Among 12 crystals that contain phosphorus, one with a Young's modulus of 53 GPa, within 3 GPa, is sought. Candidates are calculated one at a time with rev-vdW-DF2 in VASP 6.6.1. The table lists the volume per atom of each candidate from earlier calculations.

| candidate | structure | volume per atom (Å³) |
|---|---|---|
| AlP | P-6m2 | 20.75 |
| AlSnPS | P3m1 | 24.39 |
| SbP5 | Cm | 20.96 |
| P2Te2Se | R-3m | 24.28 |
| AsP | Cmc2_1 | 20.97 |
| InPO3 | R3m | 11.92 |
| Ag2PbPI | P3m1 | 26.56 |
| BP | P-6m2 | 15.96 |
| GaP | P6_3/mmc | 24.72 |
| AsP | R3m | 19.29 |
| GaP | P-6m2 | 23.30 |
| As3P | R-3m | 20.87 |

The choice is guided by earlier results for crystals that contain phosphorus: where the volume per atom is larger, values of Young's modulus are mostly lower.

For InPO3, the first candidate, the Young's modulus is 79 GPa.

This is more than the target, which points toward a larger volume per atom. BP, with 15.96 Å³, gives 115 GPa.

Against the rule of thumb, BP moved the result away from the target. The volume per atom alone does not decide, and the search continues. Since the result is too high, we chose GaP (P6_3/mmc), whose volume per atom is larger at 24.72 Å³, and obtained 41 GPa.

Through the last two results, a straight line meets the target near a volume per atom of 23.30 Å³. GaP (P-6m2), with 23.30 Å³, is closest of those left and gives 58 GPa.

By a straight line through the last two points, the target lies at a volume per atom near 23.72 Å³. The closest candidate left, P2Te2Se at 24.28 Å³, yields 66 GPa.

The step to P2Te2Se went away from the target despite the rule of thumb. Since the volume per atom is not all that counts, the search goes on. Since the result is above the target, the next candidate was AlSnPS, with a larger volume per atom of 24.39 Å³. This gave 51 GPa.

The search ends with AlSnPS, at 51 GPa, after six runs.